This section looks for the biaxial strain in the (001) plane at which the volume per atom of P3N5 (Imm2) is 8.734 Å³, within 0.030 Å³. All runs use LDA in VASP 6.6.1. Calculations can be carried out only at the following settings: -3.6, -2.4, -1.2 and 0 %.

The first run, at 0 %, gives 9.099 Å³. It is known that stretching a crystal usually gives it more volume. With the current value too high, the search moves to −1.2 %, and the run returns 8.918 Å³. From a linear estimate through the last two runs, the target lies near −2.4 %. The run at −2.4 %, the closest available, gives 8.737 Å³. This meets the target of 8.734 Å³ within the tolerance, and no further runs are needed after three runs.